We look for the crystal among 11 crystals of space group F-43m whose net spin moment per atom is 0.47 μB, within 0.03 μB, and calculate the net spin moment per atom of one candidate at a time with LDA in FLEUR MaX-R8.1. Before these calculations, the crystal structures had been relaxed with PBE. Previous calculations fix the density of states near the Fermi level of every candidate. The table below gathers these results.

```
candidate  DOS within 0.2 eV of the Fermi level (states/eV per atom)
VFeIrGe                                                        0.929
AlFeNiPt                                                       1.129
TiCo4W                                                         1.788
TiAlCo4                                                        1.229
Mn2CoSi                                                        0.823
TiCo4Mo                                                        1.805
Co2AgSn                                                        1.548
VFeNiGe                                                        1.389
VFeCoGe                                                        0.632
TiNbCo4                                                        1.584
CoAuPtSn                                                       1.523
```

Among crystals of space group F-43m, a higher density of states near the Fermi level mostly goes with a smaller net spin moment per atom, as earlier results show. The search uses this to pick candidates.

We begin with CoAuPtSn and obtain 0.38 μB.

That is too low, so the next candidate has a lower density of states near the Fermi level: VFeNiGe, at 1.389 states/eV per atom. It gives 0.20 μB.

The result for VFeNiGe runs against the rule of thumb and moves away from the target. Since the density of states near the Fermi level is not the whole story, the search carries on. To raise the result, the next candidate is VFeIrGe, whose density of states near the Fermi level of 0.929 states/eV per atom is lower. It gives 0.46 μB.

This matches the target of 0.47 μB, and the search stops after three runs.